The aim is the pressure at which the density of Cd3HgTe4 (P-43m) comes to 6.58 g/cm³, within 0.05 g/cm³. The runs use PBEsol in ABINIT. Only the settings 0, 2, 4 and 8 GPa can be computed.

The first run, at 0 GPa, gives 6.33 g/cm³. So far the result is too low. Because pressure raises the density, the search moves to 4 GPa. The result there is 6.85 g/cm³. The linear estimate from the last two runs is about 1.9 GPa. The closest setting available is 2 GPa, which gives 6.61 g/cm³. With 6.61 g/cm³ at 2 GPa, the target is met after three runs.